Which of 10 crystals that contain zirconium has a density of 4.6 g/cm³, within 0.2 g/cm³? The density is calculated for one candidate at a time, with PET-OMAD-S in UPET.

The table below lists the mean atomic mass of each candidate, which is already known.

```
candidate      structure  mean atomic mass (u)
ZrV2N3             P-3m1                    39
ZrHf3N4            Pm-3m                    85
Zr2AlRh4Pb          R-3m                   104
Ba2ZrTiO6           Amm2                    51
ZrTiMo2Si4          Pmm2                    55
ZrSi2Ge2SnN8          Pm                    37
ScZr3         Cu3Au type                    80
ZrTiCN            P4/mmm                    41
Zr4CN3              C2/m                    52
Zr3Hf3N8            Imm2                    66
```

For crystals that contain zirconium, earlier results suggest that the mean atomic mass and the density tend to rise together. Candidates with a higher mean atomic mass are therefore expected to have a higher density. The search begins with Ba2ZrTiO6. Its density is 6.1 g/cm³. This is too high, so a crystal with a lower mean atomic mass is tried next: ZrSi2Ge2SnN8, whose mean atomic mass is 37 u. It gives 4.7 g/cm³. The result is close enough to 4.6 g/cm³, so this crystal is the one the search was looking for.